The question is which share of Hf replaced by Zr brings the lattice parameter c of HfO2 (P4_2/nmc) to 5.267 Å, within 0.003 Å. Calculations with MS0 in VASP answer it. The available settings are 0, 25, 50, 75 and 100 %. No others can be run.

Run one is at 75 %. It gives 5.253 Å.
The value falls short of the target. One run cannot show which way to go. A second run at 100 % gives 5.267 Å.
This is close enough to 5.267 Å. The search is complete.